**Strain along [100] under uniaxial stress needed for a chosen minimum direct gap in ScInCu2O4 (P2/m)**

I want the strain along [100] under uniaxial stress at which the minimum direct gap of ScInCu2O4 (P2/m) reaches 1.360 eV, within 0.005 eV. I calculate it with PBEsol in GPAW. Runs are possible at -4.5, -3, -1.5 and 0 % only.

The first run, at 0 %, gives 1.421 eV. I started at one end of the available settings and the value was too high. Every remaining setting lies on one side. With -1.5 % the value is 1.393 eV. The last two points, joined by a straight line, put the target near -3.3 %. Closest available: -3 %. It gives 1.359 eV. That is within the tolerance, so I stop here.